Here we look for the biaxial strain in the (100) plane at which the volume per atom of KSrVO4 (Pnma) equals 16.8 Å³, within 0.1 Å³, based on PBE calculations in VASP. Runs are available only at the following settings: -3, -1.5, 0, +1.5 and +3 %.

The first run, at 0 %, gives 16.1 Å³.

The value so far is too low. Since stretching a crystal usually gives it more volume, the next setting to try is +3 %, and it gives 16.8 Å³. That is within the tolerance of the target, so the search ends after two runs in total.